Among 12 crystals that contain hafnium, one with a band gap of 2.24 eV, within 0.10 eV, is to be found. Candidates are calculated one by one with PBEsol in GPAW.

For each candidate, the formation energy is available from earlier calculations, as listed here.

| candidate | formation energy (eV/atom) |
|---|---|
| HfTa2Mo3C6 (Pm) | -0.36 |
| KLaHf2O6 (Amm2) | -3.30 |
| Hf2CoCuGe2 (R3m) | -0.58 |
| Zr2HfTiO8 (Pmm2) | -3.36 |
| HfTiRu2O8 (P4mm) | -2.01 |
| HfTiGe2O8 (Pmm2) | -2.33 |
| HfTiSi2 (Cmmm) | -0.55 |
| Hf3Fe3GePb2 (P-6) | -0.13 |
| BaHfSb2O8 (P-3m1) | -2.07 |
| HfWMoC3 (P3m1) | -0.28 |
| ZrHf2Pb3O9 (Cm) | -2.56 |
| HfTiV2O8 (C222) | -2.77 |

Since earlier results for crystals that contain hafnium show the band gap mostly falling as the formation energy rises, we choose candidates with this in mind.

The first candidate is ZrHf2Pb3O9, and its band gap comes out as 2.95 eV. Too high. We therefore choose HfTiRu2O8, whose formation energy is higher (-2.01 eV/atom), and find 0.74 eV. From a straight line through the last two results we estimate a formation energy of -2.38 eV/atom. The nearest candidate left is HfTiGe2O8, with -2.33 eV/atom, giving 2.17 eV. We have found the crystal we were looking for, which ends the search.